Target: surface energy of Si3GeC2 (I-4m2) equal to 1.535 J/m² within 0.020 J/m², varying thickness of a film with (100) faces. Method PBEsol, code GPAW. Only 4.9, 6.5, 8.1 and 9.8 Å can be run, and nothing in between.

First run, at 6.5 Å: 1.359 J/m².

Below the target, and one run cannot tell which way to move. At 4.9 Å: 1.536 J/m². The target was 1.535 J/m², and this result is within the tolerance, which ends the search.